### Tuning the uniaxial stress of Al2GaAs2P (P3m1) by strain along [0001] under uniaxial stress

Question: at which strain along [0001] under uniaxial stress does the uniaxial stress of Al2GaAs2P (P3m1) reach -1.41 GPa, within 0.10 GPa? The answer is obtained from PBEsol calculations in Quantum ESPRESSO. Calculations are available only at -1, -0.5, +0.5 and +1 %.

At +1 %, the calculation yields 1.29 GPa. The result is too high. The next setting, -0.5 %, was taken on the side indicated by the fact that more stretching needs more tensile stress. It gave -0.69 GPa. A straight line through the last two results puts the target near -1.05 %. At -1 %, the nearest setting available, the value is -1.36 GPa. This meets the target within the tolerance. No further runs were made.